Finding the strain along [001] under uniaxial stress at which ZnSnAsP (I2_12_12_1) reaches a target band gap

The question addressed is which strain along [001] under uniaxial stress gives ZnSnAsP (I2_12_12_1) a band gap of 1.147 eV to within 0.006 eV. The answer comes from a series of mBJ calculations in VASP 6.6.1. The structures used here were relaxed beforehand with PBEsol, a separate method from the one used for the properties. Calculations are limited to a fixed set of settings, namely -1.5, -0.75, 0, +0.75 and +1.5 %.

A first calculation at +1.5 % yields 1.110 eV.

With the starting setting at the edge of what is available and its result below the target, the search can only proceed in one direction. It moves to 0 %, where the calculation returns 1.187 eV.

From the last two points, a linear estimate places the target at roughly +0.78 %. The run at +0.75 %, the closest setting on offer, returns 1.149 eV.

Since the result falls inside the tolerance, the search is complete after three runs.

The table below lists every run described above, in the order in which it was made.

```
strain (%)  band gap (eV)
1.5                 1.110
0                   1.187
0.75                1.149
```